This section looks for the biaxial strain in the (100) plane that brings the in-plane stress of AgMo (Cmmm) to -0.6 GPa within 0.1 GPa. Each run is an r2SCAN calculation in VASP 6.6.1. The available settings are -2, -1, +1 and +2 %. Nothing in between can be computed.

Starting at +1 %, we obtain 0.5 GPa. It helps to remember that more stretching needs more tensile stress. Our value is too high, so -2 % is the next setting on the right side, and it gives -0.6 GPa. That falls within the tolerance, so the search is finished.